The task is to identify, among 12 crystals with the wurtzite structure, a crystal whose lattice parameter c equals 4.3389 Å within 0.1000 Å. Calculations are performed with PBEsol in the unnamed plane-wave code for one candidate at a time.

The following table lists the mean atomic mass of each candidate, which is already known.

| candidate | mean atomic mass (u) |
|---|---|
| MnO | 35.47 |
| WAs | 129.38 |
| InAs | 94.87 |
| AgBr | 93.89 |
| WN | 98.92 |
| WC | 97.93 |
| HgTe | 164.09 |
| LaN | 76.46 |
| BeO | 12.51 |
| GaN | 41.87 |
| GeTe | 100.11 |
| WP | 107.41 |

Earlier results for crystals with the wurtzite structure show that those with a higher mean atomic mass mostly also have a larger lattice parameter c, and this guides the choice of the next candidate.

The search starts with LaN, whose lattice parameter c is calculated to be 5.8106 Å. The result is above the target, so we continue with MnO, a candidate with a lower mean atomic mass (35.47 u), and obtain 5.3160 Å. This is too high, so the next candidate should have a lower mean atomic mass. We choose BeO, whose mean atomic mass is 12.51 u, and obtain 4.3728 Å. This crystal thus meets the target within the tolerance, which concludes the search after three runs.